# The maximum zone-centre phonon frequency without LO shift of crystals of space group R3m that contain sulfur and the search for a prescribed value

A maximum zone-centre phonon frequency without LO shift of 252.4 cm⁻¹, within 9.0 cm⁻¹, is to be found among 12 crystals of space group R3m that contain sulfur. Calculations with PET-OMat-S+D3(BJ) in UPET 0.3.1 are carried out for one candidate at a time. From earlier calculations, the bulk modulus is known for each of the candidates. The table below gives these values.

| candidate | bulk modulus (GPa) |
|---|---|
| Ga2TeS | 28.46 |
| ZnBe3Te2S2 | 71.67 |
| Hg7Se2S5 | 52.92 |
| Bi2TeSeS | 34.77 |
| Zn2HgS3 | 68.11 |
| BiSb3Te4S2 | 35.56 |
| Sb2Te2S | 16.81 |
| Mg5TeSe2S2 | 49.32 |
| SbAsTe2S | 40.08 |
| MoTeS | 70.55 |
| Cd4Te2SeS | 44.69 |
| In4Se3S | 25.25 |

For crystals of space group R3m that contain sulfur, a higher bulk modulus has mostly been found to go with a higher maximum zone-centre phonon frequency without LO shift in earlier results, and the choice of the next candidate is guided accordingly.

1. For the first candidate, Hg7Se2S5, the calculation gives 278.3 cm⁻¹.
2. The value is too high. The next candidate is therefore Mg5TeSe2S2, whose bulk modulus is lower, at 49.32 GPa, and for which 379.6 cm⁻¹ is obtained.
3. Against the expectation from the rule of thumb, the value for Mg5TeSe2S2 lies further from the target. It follows that the bulk modulus is not all that matters, and further candidates are examined. To lower the result, a crystal with a lower bulk modulus is required, and Ga2TeS, with 28.46 GPa, is selected. It gives 302.6 cm⁻¹.
4. Since the value exceeds the target, a candidate with a lower bulk modulus is chosen, namely Sb2Te2S (16.81 GPa). The calculation yields 204.2 cm⁻¹.
5. If the last two results are joined by a straight line, the target corresponds to a bulk modulus of about 22.52 GPa. Among the remaining crystals, In4Se3S, at 25.25 GPa, lies nearest. It yields 257.4 cm⁻¹.

This crystal meets the target of 252.4 cm⁻¹ within the tolerance and is thus the one that was sought. The search required five runs.